The question is at which share of S replaced by Br the density of states near the Fermi level of ReMo3S8 (Pmm2) reaches 0.24 states/eV per atom, within 0.01 states/eV per atom. Calculations with vdW-DF-cx in SIESTA 5.4.2 are used to answer it. Before these calculations, all structures had been relaxed with PBE+D3(BJ). Runs can be carried out at 0, 3.12, 6.25 and 12.5 %, and at no other setting.

The first setting tried is 3.12 %. It gives 0.30 states/eV per atom. This value is too high. One run does not show which way to move, so a second run is made at 0 %. It gives 0.24 states/eV per atom. This lies within the tolerance of the target, and the search ends.